For CoNiPt2 (Cmmm), the volume per atom depends on the biaxial strain in the (100) plane. We look for the setting that gives 13.662 Å³, within 0.020 Å³, using PET-OMat-S in UPET. Not every setting can be computed. The runs are limited to -0.75, 0, +0.75 and +1.5 %.

The first run, at 0 %, gives 13.371 Å³. Here the result is too low. Since stretching a crystal usually gives it more volume, we can tell where to look rather than guess. The next run uses +0.75 %, and it yields 13.511 Å³. Following the straight line through the last two runs leads to about +1.56 %. So the next run is at +1.5 %, which yields 13.654 Å³. That value is near enough to the target, so we stop after three runs.